**Finding the biaxial strain in the (001) plane that gives GeSn3Se4 (Pm) a chosen minimum direct gap**

We look for the biaxial strain in the (001) plane that brings the minimum direct gap of GeSn3Se4 (Pm) to 1.175 eV, allowing a tolerance of 0.006 eV. The calculations use r2SCAN+rVV10 in VASP. Since calculations could be done at -1, -0.5, 0, +0.5 and +1 % only, the question must be answered among these values.

We begin at −0.5 % and obtain 1.150 eV. This is too low, and a single run does not tell us which way to move, so a second run is made at +0.5 %. It gives 1.202 eV. Fitting a straight line to the last two runs puts the target at about −0.02 %. We take 0 %, as close as we can get, and find 1.176 eV. This is within the tolerance, so the search ends here.

The following table summarises each run in turn, from first to last.

```
strain (%)  minimum direct gap (eV)
−0.5                          1.150
0.5                           1.202
0                             1.176
```